Among 14 films that contain silicon, we search for a work function of 4.490 eV, with a tolerance of 0.050 eV. The work function is calculated for one candidate after another, with PBEsol in GPAW.

The following table gives the mean nearest-neighbour distance of every candidate, taken from earlier calculations.

```
candidate,crystal structure,film,mean nearest-neighbour distance (Å)
W2MoSi6(100),C2/m,11.7 Å,2.55
MoSi2(110),I4/mmm,13.5 Å,2.55
Ir2RuSi6(100),I4/mmm,7.9 Å,2.40
SrScSi4(100),I-4m2,4.2 Å,2.53
CoNiSiGe(001),P2_1/m,5.8 Å,2.28
TaMoSi2Ge2(100),C2/m,8.1 Å,2.58
Si3Ge2C(100),I-4m2,5.4 Å,2.17
NbSi2(0001),P6_222,6.6 Å,2.58
Li2Si(11-20),R-3m,4.3 Å,2.45
Fe2SiGe(001),P2_1,4.5 Å,2.31
TiMoSi2(010),P-6m2,5.8 Å,2.48
MoSi2C3(010),Imm2,19.2 Å,1.87
TaWSi2Ge2(010),Amm2,9.3 Å,2.59
ZrTiSi2Ge2(100),C2,4.4 Å,2.54
```

Earlier results for films that contain silicon show a trend. Those with a larger mean nearest-neighbour distance mostly have a smaller work function. I used this to choose the next candidate. First we calculate SrScSi4(100). It gives 3.653 eV. This is too low. So we pick a crystal with a smaller mean nearest-neighbour distance: CoNiSiGe(001), with 2.28 Å. It gives 4.493 eV. This is within the tolerance. So this crystal is the one, found after two runs.